For SiGe (wurtzite), I need the strain along [11-20] under uniaxial stress that brings the volume per atom to 22.06 Å³, within 0.03 Å³. The runs use PBE in GPAW. Runs are possible at -4.5, -3, -1.5 and 0 % only.

The first run, at −1.5 %, gives 21.86 Å³. Current result: too low. Because stretching a crystal usually gives it more volume, the next setting is 0 %. It gives 22.07 Å³. This is close enough to 22.06 Å³. The search ends after two runs. Between the runs, the exact target of 22.06 Å³ would lie at about −0.07 %.